Of 8 crystals of space group P-4m2, we looked for one with a volume per atom of 15.4 Å³ to within 0.6 Å³, calculating the volume per atom with LDA in Quantum ESPRESSO 7.5 for one candidate at a time. The mean atomic mass was already known for each candidate and is listed below.

```
candidate   mean atomic mass (u)
Al2BiSb                       96
Zn2TeSe                       84
NbAlO4                        31
ZrTiS4                        45
ZrNbO4                        41
ScTaO4                        48
ZrHfNi2Sn2                   104
B2PN                          17
```

In earlier results for crystals of space group P-4m2, the volume per atom was mostly larger when the mean atomic mass was higher. The candidates were chosen with this in mind.

1. The volume per atom of NbAlO4, the first candidate, was 9.4 Å³.
2. Too low: the next choice was ScTaO4, whose mean atomic mass was higher at 48 u. The result was 10.1 Å³.
3. This was too low, so the next candidate had a higher mean atomic mass: Zn2TeSe, at 84 u. It gave 24.2 Å³.

The search closed after three runs without a result. Judged by the values obtained and the rule guiding the search, the mean atomic mass sought lay between 48 u and 84 u. None of the candidates not yet computed fell within those limits. The closest value was 10.1 Å³, for ScTaO4.